This workflow looks for the thickness of a film with (110) faces that brings the electron affinity of AlN (zinc blende) to 3.6 eV, allowing a deviation of 0.1 eV, and answers the question with PBE calculations in CP2K. The structures used here were relaxed beforehand with PBEsol, a separate method from the one used for the properties. Calculations are limited to a fixed set of settings, namely 4.6, 6.2, 7.7 and 9.3 Å.

At 9.3 Å, the starting point, the result is 3.1 eV. With the starting setting at the edge of what is available and its result below the target, the search can only proceed in one direction. It moves to 6.2 Å, where the calculation returns 3.3 eV. The last step moved the value in the right direction but not far enough, so the next run goes further, to 4.6 Å, and gives 3.6 eV. With this, the target of 3.6 eV is met within the tolerance, and no further runs are needed.